Question: at which biaxial strain in the (0001) plane does the volume per atom of TiMoTe2S2 (P-6m2) reach 20.96 Å³, within 0.04 Å³? Calculations with PBE+D3(BJ) in VASP 6.6.1 answer it. Runs are possible only at -1.5, -0.75, 0, +0.75 and +1.5 %.

The first run, at 0 %, gives 20.73 Å³.

Because stretching a crystal usually gives it more volume, a value that is too low calls for a step toward +0.75 %. That run yields 20.95 Å³.

With this result inside the tolerance, the search ends. It takes two runs in all.